## Finding the thickness of a film with (10-11) faces that gives Te (P3_121) the wanted mean nearest-neighbour distance

The question here is what thickness of a film with (10-11) faces brings the mean nearest-neighbour distance of Te (P3_121) to 2.83 Å, to within 0.01 Å. Calculations with PBEsol in GPAW 26.7.0 answer it. The settings we could run are 8.4, 11.6, 14.8 and 17.9 Å. Nothing in between was computed.

At 14.8 Å the result is 2.81 Å. The value is below the target, but one run says nothing about the slope. A second run at 11.6 Å gives 2.80 Å.

The result got worse, so the next run is on the other side, at 17.9 Å, with 2.83 Å. That meets the target of 2.83 Å within the tolerance. The search is finished.